Determination of the pressure at which Ta4NbVN6 (P-6) attains a prescribed mean nearest-neighbour distance

The pressure at which the mean nearest-neighbour distance of Ta4NbVN6 (P-6) reaches 2.054 Å, within 0.001 Å, is determined from calculations with PET-OMAD-S in UPET. Runs are possible at 0, 2.5, 5 and 7.5 GPa only, and no other settings were considered.

Starting at 0 GPa, the calculation yields 2.063 Å. It is known that pressure usually brings the atoms closer together. With the value so far too high, 5 GPa was therefore calculated next, giving 2.053 Å. The target value, 2.054 Å, is thus reached within the tolerance, and the search was stopped.